## Strain along [1-100] under uniaxial stress required for a target uniaxial stress in AsI3 (R-3)

Calculations with rev-vdW-DF2, carried out in VASP, were used to determine the strain along [1-100] under uniaxial stress at which the uniaxial stress of AsI3 (R-3) equals −0.25 GPa within 0.05 GPa. Calculations are available only at the following settings: -1.6, -0.8, +0.8 and +1.6 %.

The search begins at −1.6 %, where the result is −0.54 GPa. As more stretching needs more tensile stress, and the value obtained so far was too low, the search continued with +0.8 %. The result was 0.24 GPa. A linear estimate from the last two results places the target near −0.71 %. The closest setting, −0.8 %, gives −0.26 GPa. The search therefore ends, having required three runs in total.